I looked for the strain along [1-100] under uniaxial stress that brings the transverse strain of AlGa3In2N6 (P31m) to 0.746 %, within 0.080 %, using r2SCAN in the unnamed code. Runs are limited to -3, -1.5, +1.5 and +3 %, and no other settings are available.

The first setting tried is +1.5 %, which gives -0.402 %.

The current value is too low, and a crystal that is stretched in one direction usually shrinks across it. That makes -1.5 % the sensible next step. It gave 0.393 %.

Drawing a straight line through the last two results puts the target at roughly -2.8 %. The closest available setting, -3 %, gives 0.777 %.

Good enough, as it's inside the tolerance, and the search ends there.

The table below gathers every run from the steps above, in chronological order.

| strain (%) | transverse strain (%) |
|---|---|
| 1.5 | -0.402 |
| -1.5 | 0.393 |
| -3 | 0.777 |